Locating the strain along [001] under uniaxial stress at which AlInP2 (P-4m2) reached the desired band gap

We sought the strain along [001] under uniaxial stress at which AlInP2 (P-4m2) had a band gap of 1.636 eV, within 0.005 eV, and answered the question with PBE in Elk 10.4.9. The crystal structures had been relaxed beforehand with PBEsol. Calculations could be performed at 0, +0.8, +1.6 and +2.4 %, and at these settings alone.

The value obtained in the first run, at +0.8 %, was 1.602 eV. As the result lay below the target and the direction was not yet known, a second run was made at +2.4 %. This gave 1.542 eV. By a linear estimate through the last two points, the target lay at about -0.11 %. At 0 %, the nearest setting that could be used, the result was 1.633 eV. It fell within the tolerance, so the search stopped at this point.

The following table gathers all the runs in the order in which they were made.

```json
[
  {"strain (%)": 0.8, "band gap (eV)": 1.602},
  {"strain (%)": 2.4, "band gap (eV)": 1.542},
  {"strain (%)": 0, "band gap (eV)": 1.633}
]
```